At which strain along [001] under uniaxial stress does the volume per atom of HfC (rock salt) reach 12.81 Å³, within 0.02 Å³? I answered this with PBE calculations in GPAW. I have -2, -1, 0, +1 and +2 % to choose from when setting up runs, and nothing in between.

Starting at -2 %, I get 12.46 Å³. The result so far is too low. Since stretching a crystal usually gives it more volume, I moved to -1 %, which gives 12.54 Å³. From a linear estimate over the last two runs, the target should be near +2.4 %. The nearest setting I can use is +2 %: 12.80 Å³. That is close enough to 12.81 Å³, so I ended the search here.